## Search over shear strain between [001] and [010] for a target mean nearest-neighbour distance in Mn3Co2Pt5 (P2/m)

We want to know the shear strain between [001] and [010] at which Mn3Co2Pt5 (P2/m) has a mean nearest-neighbour distance of 2.6569 Å, to within 0.0010 Å. The runs below were done with PBE in VASP 6.6.1. Results can be looked up for the settings 0, +1.12, +2.25 and +3.38 %, but not for any intermediate setting.

The search begins with a run at 0 %. The result is 2.6697 Å. The first run was made at an extreme setting, and the result was above the target. Only one side of the range is left to try. With +1.12 % the value is 2.6644 Å. Drawing a straight line through the last two results, we expect the target at about +2.7 %. The run at +2.25 %, the nearest setting we can use, gives 2.6570 Å. With this result the target of 2.6569 Å is met, and the search ends.

Here are all the runs from this section, in the order they were made.

| strain (%) | mean nearest-neighbour distance (Å) |
|---|---|
| 0 | 2.6697 |
| 1.12 | 2.6644 |
| 2.25 | 2.6570 |